Using UPET 0.3.1 with PET-MAD-S 1.6, we go through 9 crystals of space group P6_3/mmc, one at a time, to find a maximum zone-centre phonon frequency without LO shift of 332.85 cm⁻¹ within 20.00 cm⁻¹. For each candidate, the volume per atom is known from earlier calculations and appears below.

```
candidate,volume per atom (Å³)
K2AgAs,28.9
HfNb2C,16.1
NaAgAs,19.1
RbH,32.3
ThCd3,24.7
Li2MgGa,18.9
Nb2AlC,14.5
RbCl,44.6
BaIn2P2,28.1
```

Earlier results for crystals of space group P6_3/mmc show that those with a larger volume per atom mostly have a lower maximum zone-centre phonon frequency without LO shift. We use this to guide the choice.

First up is ThCd3. Its maximum zone-centre phonon frequency without LO shift is 143.80 cm⁻¹.

Since the result is below the target, we pick a crystal with a smaller volume per atom, namely HfNb2C (16.1 Å³). It gives 591.79 cm⁻¹.

Drawing a straight line through the two latest results suggests a volume per atom of about 21.1 Å³. The closest remaining candidate is NaAgAs (19.1 Å³), which gives 233.85 cm⁻¹.

The last two results, joined by a straight line, call for a volume per atom of about 18.3 Å³. We take Li2MgGa, the nearest remaining match at 18.9 Å³, and get 373.97 cm⁻¹.

After four runs, the search ends without a match. Judging by the results so far and the rule that guided the search, the crystal we want should have a volume per atom between 18.9 Å³ and 19.1 Å³, but none of the untried candidates falls in that range. The closest result came from Li2MgGa, at 373.97 cm⁻¹.